## Screening crystals of space group P2/m that contain platinum by density

To find which of 12 crystals of space group P2/m that contain platinum reaches a density of 13.969 g/cm³ within 0.400 g/cm³, calculations with PBEsol in VASP 6.6.1 are made candidate by candidate. The following table gives the known mean atomic mass of each candidate.

```
candidate   mean atomic mass (u)
PtSnSe4                    104.9
ZnCoPt2O4                   72.3
LiPdPt3                    139.7
MnNiPdPt                   103.8
PtSnS4                      73.7
MnFe3NiPt3                 108.3
PtSnTe4                    137.4
NiAu2Pt                    161.9
PtSnO4                      63.0
Ni2Pt                      104.2
Al8Cd2NiPt                  57.9
FeNiPt2                    126.2
```

Since earlier results for crystals of space group P2/m that contain platinum show a higher mean atomic mass mostly going with a higher density, the candidates are chosen accordingly.

The first candidate is PtSnSe4, and its density comes out as 7.338 g/cm³. That is too low, so a crystal with a higher mean atomic mass comes next: NiAu2Pt, whose mean atomic mass is 161.9 u. It gives 17.996 g/cm³. A straight line through the last two results puts the target at a mean atomic mass of about 140.4 u. Of those left, LiPdPt3 comes nearest (139.7 u), and it gives 16.247 g/cm³. Linear estimation from the last two results suggests a mean atomic mass of about 110.8 u. Nearest among those left is MnFe3NiPt3, with 108.3 u, which gives 13.813 g/cm³. The crystal thus meets the target within the tolerance, and the search ended.